### Dependence of the minimum direct gap of Zn3HgS4 (Cm) on thickness of a film with (010) faces

A target minimum direct gap of 1.73 eV, with a tolerance of 0.04 eV, is set for Zn3HgS4 (Cm). The required thickness of a film with (010) faces is located by calculations with PBE in VASP 6.6.1. The available settings are limited to 3.9, 5.9, 7.9 and 9.8 Å.

The first run, at 5.9 Å, gives 2.08 eV.

The value exceeds the target. Since the direction is not known from a single run, a second run is made at 7.9 Å, giving 1.92 eV.

The change was in the right direction but too small. A further step to 9.8 Å is made and gives 1.75 eV.

With this, 1.73 eV is reached within the tolerance, and no further setting is tried.

All runs are reported below in the sequence in which they were performed.

```
thickness (Å)  minimum direct gap (eV)
5.9                               2.08
7.9                               1.92
9.8                               1.75
```